The task here is to find, among 14 copper interstitials in crystals that contain oxygen, a crystal whose defect formation energy is 1.525 eV within 0.200 eV. Each candidate is calculated in turn with PBEsol in VASP.

The following table gives the maximum shift of a host atom for each candidate. All values come from earlier calculations.

| candidate | crystal structure | defect | max. shift of a host atom (Å) |
|---|---|---|---|
| CuScO2 | R-3m | Cu interstitial, cell of 29 atoms | 0.4 |
| Zr3HfO8 | P-42m | Cu interstitial, cell of 25 atoms | 0.2 |
| AlH6ClO4 | C2/c | Cu interstitial, cell of 49 atoms | 0.6 |
| InCuO2 | P6_3/mmc | Cu interstitial, cell of 33 atoms | 0.3 |
| Zn4SiGeO8 | I-4 | Cu interstitial, cell of 29 atoms | 1.2 |
| GaInCu2O4 | P-3m1 | Cu interstitial, cell of 33 atoms | 0.4 |
| BiAsO4 | I4_1/a | Cu interstitial, cell of 25 atoms | 0.5 |
| CaSbAsO6 | P312 | Cu interstitial, cell of 28 atoms | 0.2 |
| ZrHf3O8 | Pmm2 | Cu interstitial, cell of 25 atoms | 0.2 |
| Sc2GaInO6 | P-3m1 | Cu interstitial, cell of 31 atoms | 0.8 |
| Cu7AgO4 | P2/m | Cu interstitial, cell of 25 atoms | 1.1 |
| ZrHfTi2O8 | I-4 | Cu interstitial, cell of 25 atoms | 0.3 |
| Li16TaNbP8O | R3 | Cu interstitial, cell of 28 atoms | 2.1 |
| AgReO4 | I4_1/a | Cu interstitial, cell of 25 atoms | 0.5 |

We know from earlier results that, within copper interstitials in crystals that contain oxygen, a larger maximum shift of a host atom usually comes with a lower defect formation energy, and we let this guide the choice.

For the Cu interstitial in ZrHfTi2O8, the first candidate, the calculation yields 4.240 eV. This is too high, so the next candidate should have a larger maximum shift of a host atom. We take the Cu interstitial in Cu7AgO4, with a maximum shift of a host atom of 1.1 Å, and obtain 1.599 eV. Since the result falls within the tolerance, the search ends with this crystal.